For Al2Ni9Pd (P4/mmm) we ask which biaxial strain in the (001) plane gives a maximum atomic spin moment of 0.426 μB within 0.004 μB. The answer comes from a series of LDA calculations carried out in SIESTA 5.4.2. Before these calculations, the structures had been relaxed with PBE, which is not the method used for the values here. Our choice is restricted to -3, -2, -1 and 0 %, because these are the only settings at which a run can be done.

The starting run at -3 % comes out at 0.371 μB.
With the first run at one end of the range giving too low a value, the search can only continue toward the other end. The next step is -1 %, which yields 0.424 μB.
With this, we are within the tolerance of the target, and no further runs are needed.